For FeCoNiCu (Pmm2), the aim is a volume per atom of 11.62 Å³, within 0.03 Å³. The question is what biaxial strain in the (001) plane gets there, and EAM calculations in LAMMPS answer it. The search is confined to -1.5, 0, +1.5 and +3 %, as these are the only settings at which runs can be made.

The search opens at 0 %, with a result of 11.41 Å³. The result so far is too low, and physics points the way: stretching a crystal usually gives it more volume. Moving accordingly to +3 % gives 11.81 Å³.

A linear estimate puts the target at about +1.6 %. With +1.5 % as the closest available setting, the calculation returns 11.61 Å³. Done: +1.5 % gives 11.61 Å³, which meets the target after three runs.